# Screening crystals that contain ruthenium for a crystal with a given maximum atomic spin moment

This section identifies a crystal among 14 crystals that contain ruthenium whose maximum atomic spin moment equals 1.4 μB within 0.1 μB. Each candidate is calculated in turn with MS2 in VASP 6.6.1. The geometries stem from an earlier relaxation at the PBEsol level.

Earlier calculations give the following values of density of states near the Fermi level for the candidates.

```
candidate           DOS within 0.2 eV of the Fermi level (states/eV per atom)
FeRu (CsCl type)                                                         0.98
La2AlRuO6 (I4/m)                                                         0.34
FeRu (R-3m)                                                              0.95
AlRuSb2O6 (C2/m)                                                         0.22
Co3Cu2Ru (Pmmm)                                                          0.81
CoNiPtRu (Pmmm)                                                          1.02
MnGa2Ru (P4/mmm)                                                         0.44
ZrRuPb2O6 (Amm2)                                                         0.20
CoPtRu2Si4 (Pm)                                                          0.20
FeRu (P4/nmm)                                                            0.95
Co3Au3Ru2 (P4mm)                                                         0.92
Co3Ni3Ru2 (P-4m2)                                                        0.82
Co3Ni2Ru (Pmmm)                                                          0.93
Ba2TaRuO6 (P4/mmm)                                                       0.21
```

Among crystals that contain ruthenium, earlier results indicate that the density of states near the Fermi level and the maximum atomic spin moment mostly rise together, with a higher density of states near the Fermi level pointing to a larger maximum atomic spin moment. This guides the search. Co3Ni2Ru comes first, with a calculated maximum atomic spin moment of 1.8 μB. The value exceeds the target. We therefore choose Co3Cu2Ru, whose density of states near the Fermi level is lower at 0.81 states/eV per atom, and obtain 1.9 μB. Contrary to the rule of thumb, Co3Cu2Ru takes the value further from the target. The density of states near the Fermi level evidently does not decide the outcome alone, and the search goes on. To bring the value down, we move to MnGa2Ru, which has a lower density of states near the Fermi level (0.44 states/eV per atom). Its result is 2.7 μB. Against expectation, the result for MnGa2Ru is further from the target, so the density of states near the Fermi level gives only partial guidance. We keep searching. Since the result is too high, the next candidate has a lower density of states near the Fermi level. ZrRuPb2O6 (0.20 states/eV per atom) gives 1.4 μB. The crystal thus meets the target of 1.4 μB, and no further candidate is needed.